For Ta4CN3 (R-3m), the pressure was varied to bring the mean nearest-neighbour distance to 2.175 Å, within 0.001 Å. Each run was a PBEsol calculation in VASP. Because runs were possible at 0, 2.5, 5 and 7.5 GPa only, the search was restricted to this set of settings.

The search began at 0 GPa, with a result of 2.178 Å. At this point the value was too high. From physics, pressure usually brings the atoms closer together. Following this, 5 GPa was run next and gave 2.170 Å. The last two runs, joined by a straight line, pointed to about 1.9 GPa. Since the nearest available setting was 2.5 GPa, the run was made there. It gave 2.174 Å. The result was within the tolerance, and the search ended here after three runs.